Here the question is which of 13 crystals that contain gallium gives a band gap of 1.7 eV. A deviation of 0.1 eV is allowed. The band gap is calculated candidate by candidate, using PBE in GPAW 26.7.0. These calculations used fixed structures. They had been relaxed earlier with r2SCAN. No calculation is needed for the mean atomic mass. It is known for every candidate, as listed.

```
candidate           mean atomic mass (u)
AlGa2PN2 (I-4m2)                      38
Sc2Zr4GaTe2 (Amm2)                    87
Zr2Ga (I4/mcm)                        84
AlGa3Sb4 (Amm2)                       90
GaAlP2 (Cm)                           40
AlGa2AsP2 (P3m1)                      51
Al2GaSb2As (Imm2)                     74
AlGaCdSe4 (I-4)                       75
Ga2O3 (Pna2_1)                        37
Ga6O (R-3m)                           62
AlGa2N3 (Imm2)                        35
Ga3Sb2As (Imm2)                       88
AlGaSbP (Pm)                          62
```

Earlier results cover crystals that contain gallium. In them, the band gap is mostly smaller where the mean atomic mass is higher. This helps decide which candidate to try.

1. The first candidate is Sc2Zr4GaTe2. Its band gap comes out at 0.0 eV.
2. The value is too low. The next crystal, AlGa2AsP2, has a lower mean atomic mass: 51 u. It gives 1.4 eV.
3. The last two results define a straight line. That line meets the target at a mean atomic mass near 43 u. So GaAlP2 is next, at 40 u. It yields 1.7 eV.

This is the crystal we were looking for.